**Determination of the biaxial strain in the (001) plane at which InP (zinc blende) attains a specified band gap**

For InP (zinc blende), the biaxial strain in the (001) plane is to be found at which the band gap equals 0.836 eV within 0.010 eV. Runs are made with HSE06@PBE in GPAW 26.7.0. The crystal structures were relaxed beforehand with PBE. The available settings are restricted to -1, 0, +1 and +2 %.

A first calculation is made at 0 %, with the result 1.077 eV. Too high a value is obtained, and with one run alone the direction cannot be judged. A second run at +1 % gives 0.951 eV. A linear estimate from the last two results places the target near +1.9 %. The closest setting available is +2 %, which yields 0.830 eV. The tolerance is met, and no further runs are needed. In all, three runs were made.